So here's the problem: of 11 crystals of space group Pmm2 that contain platinum, which one has a net spin moment per atom of 1.623 μB, to within 0.050 μB? We'll compute the net spin moment per atom one candidate at a time, with PBEsol in SIESTA 5.4.2.

Each candidate's density of states near the Fermi level is already known from earlier calculations, and the table shows them.

```
candidate   DOS within 0.2 eV of the Fermi level (states/eV per atom)
AlCoNiPt                                                         1.02
FeNi6Pt                                                          1.25
Mn2FeCu4Pt                                                       0.58
Fe4Ni2PdPt                                                       0.73
CoNiPtRu                                                         1.26
Co3Ni2Pt3                                                        1.18
Fe3NiPdPt                                                        0.58
FeCoNiPt                                                         0.99
Mn3NiPdPt                                                        0.51
Mn2FePd4Pt                                                       0.77
MnCoNiPt                                                         1.40
```

So for crystals of space group Pmm2 that contain platinum, the earlier results suggest a rule: when the density of states near the Fermi level is higher, the net spin moment per atom is mostly smaller. We use that to pick candidates.

For the first run we take AlCoNiPt and get 0.383 μB. We're under the target, so the next candidate should have a lower density of states near the Fermi level. Mn3NiPdPt has 0.51 states/eV per atom, and it comes out at 2.195 μB. A straight line through the last two results puts the target at a density of states near the Fermi level of about 0.67 states/eV per atom. Of the crystals left, Fe4Ni2PdPt comes nearest with 0.73 states/eV per atom, and it gives 1.639 μB. Since the result is within the tolerance of the target value, this is the crystal we wanted.